# Mean nearest-neighbour distance search among crystals that contain strontium

Candidates: 10 crystals that contain strontium. Target mean nearest-neighbour distance 2.79 Å ± 0.04 Å. One calculation per candidate, r2SCAN+D3(BJ)-ATM, the unnamed code. Mean atomic mass is available for every candidate:

\begin{tabular}{lrr}
\hline
candidate & structure & mean atomic mass (u) \\
\hline
SrMgO2 & P4/mmm & 35.98 \\
BaSrTe2 & R-3m & 120.04 \\
SrTiO3 & R-3 & 36.70 \\
SrCaTi2O6 & R3 & 31.94 \\
Sr2ZnAsP & Cmc2\_1 & 69.30 \\
SrSnS2 & P2\_1/c & 67.61 \\
SrCaTi2O6 & Cmmm & 31.94 \\
KSrCO3F & P-6m2 & 29.39 \\
SrCa2As2 & P-3m1 & 63.52 \\
Sr2NbGaO6 & Fm-3m & 43.39 \\
\hline
\end{tabular}

For crystals that contain strontium, earlier results give a trend: where the mean atomic mass is higher, the mean nearest-neighbour distance is mostly larger. The choice of candidates follows this.

Start with SrCaTi2O6 (R3): 1.98 Å. This is too low, so the next candidate has a higher mean atomic mass: Sr2ZnAsP, with 69.30 u. It gives 2.71 Å. Below target, so higher mean atomic mass next: BaSrTe2, mean atomic mass 120.04 u, gives 3.40 Å. After three runs, the search ends here. Judging by the results to date and the rule used to choose candidates, the mean atomic mass of the wanted crystal should lie between 69.30 u and 120.04 u, but no remaining candidate has a mean atomic mass in that interval. The nearest was Sr2ZnAsP, with 2.71 Å.